### Screening of crystals that contain zinc by refractive index

Which of 10 crystals that contain zinc has a refractive index of 2.01, within 0.03? The refractive index is calculated with r2SCAN in the unnamed code, one candidate at a time. From earlier calculations, the minimum direct gap is available for every candidate. These values are tabulated below.

| candidate | structure | minimum direct gap (eV) |
|---|---|---|
| TiZnO3 | R-3 | 3.5 |
| Zn2SeS | R3m | 2.1 |
| MgZn3S4 | P-43m | 2.9 |
| ZnTe | P6_3mc | 1.8 |
| ZnGeO3 | R-3 | 3.4 |
| ZrZnO3 | R-3 | 4.5 |
| ZnSiAsP | I2_12_12_1 | 1.5 |
| Zn5CdTe6 | P31m | 1.6 |
| ZnF2 | P4_2/mnm | 4.3 |
| HfZnO3 | R-3 | 4.9 |

Among crystals that contain zinc, earlier results indicate that a larger minimum direct gap mostly goes with a lower refractive index. The choice of candidates was guided by this.

Starting with ZnF2, a refractive index of 1.55 is obtained. Below target, hence a candidate with a smaller minimum direct gap: MgZn3S4 (minimum direct gap 2.9 eV) gives 2.23. From a straight line through the latest two points, a minimum direct gap of about 3.4 eV is expected. ZnGeO3 (3.4 eV) is calculated next: 2.00. This matches the target within the tolerance, and the search ends with this crystal.